For Fe3Ni5Pt4 (Pmmm), the strain along [001] under uniaxial stress is sought that gives a mean nearest-neighbour distance of 2.5390 Å, with a tolerance of 0.0006 Å. All runs use EAM in LAMMPS 22 Jul 2025. The protocol allows calculations at -1.2, 0, +1.2 and +2.4 % and at no intermediate or further settings.

An initial run at -1.2 % returns 2.5305 Å.
The current result is too low. It is known that stretching a crystal usually moves its atoms apart, so the search moves to 0 %, where the value is 2.5347 Å.
A straight line through the last two runs reaches the target at about +1.2 %. The nearest available setting is +1.2 %, which gives 2.5394 Å.
This meets the target of 2.5390 Å within the tolerance, and the search stops here.